Target: a volume per atom of 20.78 Å³ for BaZrAl4Ge4 (P2/m), within 0.04 Å³. Variable: share of Ge replaced by Si. Method: vdW-DF-C09 in SIESTA. The calculations can be done at 0, 25, 50, 75 and 100 % and at no other setting.

At 50 %, the first run gives 21.23 Å³. The result exceeds the target. To find the direction, a second run is made at 100 %. Result: 20.76 Å³.

That meets the tolerance, and the search stops after two runs. By interpolation, the value would be exactly 20.78 Å³ at about 97.9 %.